Our question is simple to state: what pressure brings the lattice parameter a of CaNiO2 (P4/mmm) to 3.700 Å, to within 0.003 Å? Calculations with PBEsol in VASP will tell us. Runs are available at 0, 4, 8 and 12 GPa and at no other settings.

A first calculation at 0 GPa yields 3.740 Å. A value that is too high can be corrected with some basic physics: pressure usually shortens the lattice parameters. So we move to 4 GPa. This gives 3.719 Å. From a linear estimate through the last two runs we get about 7.6 GPa, so we run at the nearest available setting, 8 GPa. It gives 3.699 Å. This result is close enough to the target, so the search stops after three runs.